The task is to find the strain along [0001] under uniaxial stress at which TiCo6SiGe5 (P6mm) has a density of 7.850 g/cm³, within 0.004 g/cm³. For this, calculations are made with MACE-MPA-0 in MACE 0.3.16. For this question, the settings at which runs can be carried out are -0.75, 0, +0.75 and +1.5 %, and no others.

The search is started at 0 %, where 7.825 g/cm³ is obtained.

A value that is too low has been obtained. As stretching a crystal usually lowers its density, the next run is made at -0.75 %. This run yields 7.852 g/cm³.

The target is therefore met within the tolerance, and the search ends here after two runs.

When the results of the runs are interpolated, a setting of about -0.694 % is found for exactly 7.850 g/cm³.